## Adjusting biaxial strain in the (0001) plane to reach a chosen volume per atom in MnBi2P2I2 (R-3m)

Goal: a volume per atom of 27.58 Å³ (tolerance 0.04 Å³) for MnBi2P2I2 (R-3m), by adjusting the biaxial strain in the (0001) plane. Method: rev-vdW-DF2 in VASP. In this setup, runs are possible only at -1.5, -1, -0.5 and 0 %.

Starting point: 0 %, result 27.67 Å³. The last value was too high. Because stretching a crystal usually gives it more volume, I chose -1 % for the next run, and it gave 27.31 Å³. With the target between -1 % and 0 %, the next run was at -0.5 %. The result was 27.47 Å³. This search stops without a setting that meets the tolerance. The target of 27.58 Å³ falls between the results of the adjacent settings -0.5 % and 0 %, and neither is close enough. The best available is 0 %, which gave 27.67 Å³. A linear estimate between them places the target at about -0.23 %.